In this example we search among 11 crystals that contain germanium. The goal is an effective hole mass of 0.50 mₑ, within 0.08 mₑ. We run r2SCAN+D3(BJ) calculations in VASP, one candidate after another. Before we start, let us look at what is known. Earlier calculations provide the band gap of each candidate. The table lists them.

```
candidate,band gap (eV)
K2Hg3Ge2S8 (C2),1.744
GeSeS (Pc),1.860
GePbBr6 (P312),1.292
Ge3Bi2O9 (P6_3/m),3.596
GeSnO3 (C2/m),0.841
LiGeBSe4 (I-4),2.142
Si3GeO8 (I-42m),4.572
Si3GeS8 (I-42m),1.619
MgGeN2 (Pna2_1),3.348
TiGeTe6 (C2/m),0.382
SiGe11 (P3m1),0.551
```

Earlier results for crystals that contain germanium show a trend. Those with a larger band gap mostly have a larger effective hole mass. We use this to guide our choice.

Let us begin with Ge3Bi2O9. Its effective hole mass is 1.47 mₑ. This result is too high. So we pick a crystal with a smaller band gap. We choose GeSeS, whose band gap is 1.860 eV. It gives 0.55 mₑ. Here we have found the crystal we were looking for. No more candidates need checking.